### Finding the strain along [0001] under uniaxial stress that gives CsGa7 (R-3m) a set mean nearest-neighbour distance

We sought the strain along [0001] under uniaxial stress at which the mean nearest-neighbour distance of CsGa7 (R-3m) reached 2.721 Å to within 0.001 Å, using r2SCAN calculations in GPAW. The search was limited to the settings for which runs were possible, namely -1, 0, +1 and +2 %.

A first run at 0 % gave 2.732 Å. -1 % came next and gave 2.721 Å. It was chosen because the value had been too high and stretching a crystal usually moves its atoms apart. It was within the tolerance, so the search stopped there.